At what strain along [100] under uniaxial stress does the density of ZrHfAs2P2 (Pm) reach 7.391 g/cm³, within 0.009 g/cm³? Calculations with PBE in VASP were used to find out. Bear in mind that we can only look at -2.4, -1.2, 0, +1.2 and +2.4 %, since those are the settings for which runs can be done here.

A first calculation at 0 % yields 7.434 g/cm³. The value so far is too high. Since stretching a crystal usually lowers its density, the next setting to try is +2.4 %, which gives 7.345 g/cm³. A straight line through the last two runs reaches the target at about +1.2 %. The nearest available setting is +1.2 %, which gives 7.390 g/cm³. At +1.2 % the result is 7.390 g/cm³, close enough to 7.391 g/cm³. The search took three runs.